To find the pressure for which the lattice parameter b of SiGe7 (Cm) is 3.96 Å (within 0.01 Å), I ran a series of PBE calculations in GPAW. Only 0, 1, 2 and 4 GPa can be used as settings.

The first run, at 0 GPa, gives 4.03 Å. The value so far is too high. Since pressure usually shortens the lattice parameters, I moved to 2 GPa, which gave 3.99 Å. A linear estimate from the last two points gives about 3.5 GPa, so I chose the nearest available setting, 4 GPa. This yields 3.96 Å. This is within the tolerance of the target, so I stopped the search here.